## Pressure as a control on the elastic constant C11 of Li2CN2 (I4/mmm)

We ask at which pressure the elastic constant C11 of Li2CN2 (I4/mmm) reaches 74.55 GPa, within 1.00 GPa, and answer this with PBEsol calculations in Quantum ESPRESSO. Calculations are available only at the following settings: 0, 3, 6 and 9 GPa.

A first calculation at 3 GPa gives a value of 71.70 GPa.

The value is too low, but with only one point the direction is unclear. A run at 6 GPa gives 78.64 GPa. The search ends without a suitable setting. The target, 74.55 GPa, falls between the results for 3 GPa and 6 GPa, two adjacent settings, and neither lies within the tolerance. The nearer result is that of 3 GPa, at 71.70 GPa. Interpolating linearly between them suggests the target would be reached near 4.2 GPa.